Calculations with rVV10 in the unnamed code are used to search 8 sheets that contain phosphorus for one whose electron affinity comes to 5.001 eV, allowing a deviation of 0.040 eV, with one candidate calculated at a time.

For each of the candidates, the mean nearest-neighbour distance is known from previous calculations, as summarised in the table that follows.

\begin{tabular}{lrr}
\hline
candidate & form & mean nearest-neighbour distance (Å) \\
\hline
BP & 4 layers & 1.8582 \\
MnPS3 & single layer & 2.1728 \\
AlB3P4 & 2 layers & 1.9377 \\
AgBP2S6 & 3 layers & 2.0584 \\
GaAsP2Se6 & 2 layers & 2.3837 \\
Ge3As2P & single layer & 2.4391 \\
SiP & 2 layers & 2.2913 \\
MgPSe3 & single layer & 2.3430 \\
\hline
\end{tabular}

For sheets that contain phosphorus, earlier results indicate that a larger mean nearest-neighbour distance mostly comes with a smaller electron affinity. This relation is used to direct the search. The first candidate is MgPSe3, and its electron affinity is calculated to be 4.110 eV. Since this is too low, a crystal with a smaller mean nearest-neighbour distance is taken next: AlB3P4, with a mean nearest-neighbour distance of 1.9377 Å, which gives 4.978 eV. The search concludes with AlB3P4, which reaches 4.978 eV and so meets the target of 5.001 eV after two runs.